This report tracks a search for the biaxial strain in the (0001) plane that brings the volume per atom of CoCu (P3m1) to 11.536 Å³ within 0.020 Å³, using PBE in VASP. Runs are possible only at -1, -0.5, 0, +0.5 and +1 %.

Run 1 at 0 % gives 11.444 Å³.

The value so far is too low. Since stretching a crystal usually gives it more volume, the next run used +0.5 %, which gave 11.524 Å³. This is close enough to the target, and the search ends after two runs.